The aim is to find, among 14 crystals of the NiAs type, a crystal with a lattice parameter a of 3.1684 Å, accepted within 0.0400 Å. Each candidate is calculated separately with PBE, using CP2K 2026.2.

The mean atomic mass of each candidate is already known and is listed below.

```
candidate  mean atomic mass (u)
PdSe                       92.7
TaN                        97.5
PdBi                      157.7
ZrS                        61.6
ZnAu                      131.2
PtSn                      156.9
PtSb                      158.4
SiGe                       50.4
MoP                        63.5
NbC                        52.5
NbAs                       83.9
NiSb                       90.2
MnTe                       91.3
NiS                        45.4
```

The choice of candidates is guided by earlier results for crystals of the NiAs type: there, a higher mean atomic mass mostly comes with a larger lattice parameter a. For the first candidate, NbAs, the calculation gives 3.4106 Å. The last result exceeds the target, so MoP is calculated next, with a lower mean atomic mass of 63.5 u. It gives 3.2333 Å. From the last two points, a straight line predicts a mean atomic mass of roughly 56.0 u. The nearest remaining crystal is NbC, with 52.5 u. It yields 3.1408 Å. This crystal is the one that was looked for, so the search ends here.